Finding the shear strain between [110] and [001] at which B2SbP (P-4m2) reaches a given mean nearest-neighbour distance

In this exercise we look for the shear strain between [110] and [001] at which B2SbP (P-4m2) has a mean nearest-neighbour distance of 2.0657 Å, within 0.0010 Å. The calculations are done with PET-MAD-S 1.6 in UPET 0.3.1. We are restricted to the settings 0, +1.12, +2.25 and +3.38 %, and no other runs can be performed.

We begin at 0 % and obtain 2.0720 Å. The first run sat at the very edge of the available settings, and its value came out too high. That leaves only one direction in which to move, so the next run uses +1.12 %. The result is 2.0681 Å. If the last two results are joined by a straight line, the target falls at about +1.8 %. We calculate at +2.25 %, the available setting nearest to it, and get 2.0632 Å. The target of 2.0657 Å falls between the results for +1.12 % and +2.25 %, two neighbouring settings, and neither of these results lies within the tolerance. The nearer is +1.12 %, at 2.0681 Å. If the result changed linearly between the two settings, the target would be reached at about +1.7 %.

All of the runs described above appear in the following table, kept in their original order.

```json
[
  {"strain (%)": 0, "mean nearest-neighbour distance (Å)": 2.0720},
  {"strain (%)": 1.12, "mean nearest-neighbour distance (Å)": 2.0681},
  {"strain (%)": 2.25, "mean nearest-neighbour distance (Å)": 2.0632}
]
```